**A target volume per atom among crystals that contain copper**

The target is a volume per atom of 19.98 Å³, with a tolerance of 0.20 Å³. There are 11 crystals that contain copper to choose from. Each volume per atom comes from a PET-OMat-S calculation in UPET. Each candidate has a known mean atomic mass. These values are listed here.

```
candidate      structure  mean atomic mass (u)
Cu6SeS5               Cm                  51.7
CuPdGe4             R-3m                  76.7
Cu4Se3C4SN4          R3m                  39.2
YCu2Ge2           I4/mmm                  72.3
Ti2Cu5AgMo2         P4mm                  71.3
Al3CoNiCu           P3m1                  43.7
InCuPtPb           F-43m                 145.2
CuSe2               Pnnm                  73.8
Al3Cu2Rh            Fmm2                  51.8
ZnCdCu4Ge2Se8       Amm2                  75.6
La4NiCuO8           Cmmm                  57.6
```

The choice of candidate relies on earlier results for crystals that contain copper. In those results, the volume per atom is mostly larger where the mean atomic mass is higher.

1. First, Cu6SeS5 is calculated. It gives 17.43 Å³.
2. The last result is too low. A higher mean atomic mass should help, so CuSe2 (73.8 u) is calculated. It gives 19.87 Å³.

This crystal is the one that was searched for.